Finding a crystal with the wanted band gap among crystals of space group R3

The aim is to find, among 15 crystals of space group R3, one whose band gap is 4.916 eV to within 0.100 eV. Each candidate is calculated in turn with PW91, using FLEUR MaX-R8.1. The crystal structures used here had been relaxed beforehand with PBEsol.

The following table gives the known mean atomic mass of each candidate.

```
candidate   mean atomic mass (u)
ScIn3O6                    48.54
VCr3Si4                    39.91
AlGa2InSe6                 75.51
ScGa2InO6                  39.52
Al4NiPt3                   93.98
Al3GaO6                    24.67
LuAlGa2O6                  43.74
Mg2GeSnO6                  33.59
AlGa2InS6                  47.36
ScAlGaInO6                 35.25
Al4Co3Ni                   42.93
Al4NiAg3                   61.28
NaLiNb2O6                  31.17
Al4NiCu3                   44.66
TiFeRuBiO6                 50.98
```

Among crystals of space group R3, a higher mean atomic mass has mostly gone with a smaller band gap in earlier results. We use that to guide the choice. The first candidate is TiFeRuBiO6, and its band gap comes out as 0.000 eV. That is too low, so a crystal with a lower mean atomic mass is next: NaLiNb2O6, whose mean atomic mass is 31.17 u. It gives 3.178 eV. Below the target. Al3GaO6 has a lower mean atomic mass, 24.67 u, and gives 4.874 eV. That fits the target of 4.916 eV, so this crystal is the answer.